## Films with (11-20) faces screened for electron affinity

Among 15 films with (11-20) faces, I searched for one with an electron affinity of 3.8 eV, within 0.1 eV. The calculations used MS2 in VASP 6.6.1, one candidate per run. Before these calculations, the structures were relaxed with PBEsol.

Here is the band gap of each candidate, taken from earlier calculations.

```
candidate          crystal structure             film  band gap (eV)
AlGaPN(11-20)                   P3m1            3.5 Å            2.6
MgAlGaO4(11-20)                  R3m            4.7 Å            3.1
Sn2SeS(11-20)                   R-3m            8.3 Å            0.8
AlBBiAs(11-20)                   R3m            7.9 Å            0.7
AlIn2SbAs2(11-20)               P3m1            8.7 Å            1.2
GaInSb2(11-20)                   R3m            8.9 Å            0.7
SiGe(11-20)                     P3m1  7.9 Å, H-capped            1.6
AlBN2(11-20)                    P3m1            4.3 Å            2.2
LaYO3(11-20)                    P3m1            7.6 Å            3.1
Pb5SeS4(11-20)                  R-3m            4.2 Å            1.9
Al2SbAs(11-20)                  P3m1           10.4 Å            1.3
NaSbTe2(11-20)                  R-3m           10.9 Å            0.6
InAlSb2(11-20)                   R3m            6.7 Å            0.2
In3SbAsP(11-20)                 P3m1            4.3 Å            1.6
TiSiC2(11-20)                    R3m            9.5 Å            0.9
```

The choice was guided by earlier results for films with (11-20) faces. In those, a larger band gap mostly came with a smaller electron affinity.

TiSiC2(11-20) came first. Its electron affinity is 3.3 eV.

The value is too low. Next came InAlSb2(11-20), with a smaller band gap of 0.2 eV. That gives 4.8 eV.

The value is too high. Next came Sn2SeS(11-20), with a larger band gap of 0.8 eV. That gives 3.8 eV.

This is the one. The search among the crystals stops here.